# ZrTiN2 (P4/mmm): the pressure for a given density

The task is to find the pressure at which ZrTiN2 (P4/mmm) has a density of 6.512 g/cm³, within 0.009 g/cm³. The calculations use r2SCAN in VASP. Results can be obtained at 0, 2, 4 and 8 GPa only.

At 0 GPa, the first calculation gives 6.334 g/cm³. So far the value is too low. It is known that pressure raises the density. This points to 2 GPa as the next setting. The result is 6.380 g/cm³. A linear estimate from the last two runs puts the target at about 7.7 GPa. The closest setting on offer is 8 GPa. It gives 6.513 g/cm³. This meets the target of 6.512 g/cm³. The search took three runs.